The question here concerns CdS (wurtzite): what thickness of a film with (10-10) faces brings its electron affinity to 3.43 eV, give or take 0.04 eV? Calculations with revPBE+D3(BJ), carried out in CP2K 2026.2, provide the answer. The structures used here were not relaxed with the same method but had been relaxed beforehand with PBEsol. Runs can be made at 3.6, 7.1, 10.7 and 14.3 Å, but not at values in between or beyond these.

The first run, at 14.3 Å, gives 4.24 eV.

With the first setting at the end of the range giving a value that is too high, there is only one direction left in which to look. The search therefore continues with 10.7 Å, which yields 4.14 eV.

Moving further in the same direction, to 3.6 Å, follows from the last step having come up short. The result there is 3.40 eV.

This meets the target: at 3.6 Å the result is 3.40 eV, reached after three runs in all.

The runs described above are gathered in the table that follows, arranged in the order in which they were performed.

```
thickness (Å)  electron affinity (eV)
14.3                             4.24
10.7                             4.14
3.6                              3.40
```